# Finding the biaxial strain in the (001) plane that gives AlGa5Sb6 (C222) the right density

The question is which biaxial strain in the (001) plane gives AlGa5Sb6 (C222) a density of 5.28 g/cm³, within a tolerance of 0.01 g/cm³. Each step is a calculation with PBE, carried out in VASP 6.6.1. Runs are available at -4.5, -3, -1.5 and 0 % and at no other settings.

Starting at 0 %, the calculation returns 5.09 g/cm³. So far the result is too low. Physics offers a guide here: stretching a crystal usually lowers its density. Following that hint, the next run uses -3 % and yields 5.28 g/cm³. That falls inside the tolerance, which brings the search to a close.